We want to find the biaxial strain in the (0001) plane at which AlGaInN3 (P3m1) has a density of 5.585 g/cm³, give or take 0.010 g/cm³. The runs use PBE in GPAW. Only the following settings are available for runs: -2.4, -1.6, -0.8 and 0 %.

Running at 0 % first, we obtain 5.451 g/cm³.

So far the value is too low, and stretching a crystal usually lowers its density. That points to -0.8 % as the next setting, and it gives 5.518 g/cm³.

Drawing a straight line through the last two points puts the target near -1.60 %. We run at -1.6 %, the closest setting we can use, and get 5.586 g/cm³.

Since the value is within the tolerance, the workflow stops at this point.